Aim: find the strain along [1-100] under uniaxial stress at which NbN (NiAs type) has a Fermi velocity of 4.46 ×10⁵ m/s, within 0.01 ×10⁵ m/s. Calculations with WC+SOC in FLEUR. Before these calculations, each structure was relaxed with r2SCAN. Only the following settings are open for runs: -1.5, -0.75, 0, +0.75 and +1.5 %.

The first calculation, at 0 %, yields 4.43 ×10⁵ m/s. With the value too low and only one run so far, the next run is at −0.75 %. It gives 4.41 ×10⁵ m/s.

The value moved away from the target, so the next run is at +1.5 %, on the opposite side. It gives 4.49 ×10⁵ m/s. The last two runs, joined by a straight line, put the target near +0.66 %. At +0.75 %, the nearest setting, the result is 4.46 ×10⁵ m/s. That meets the target 4.46 ×10⁵ m/s within tolerance. Search stopped after four runs.

Below is a list of each run from first to last.

```
strain (%)	mean Fermi velocity (×10⁵ m/s)
0	4.43
-0.75	4.41
1.5	4.49
0.75	4.46
```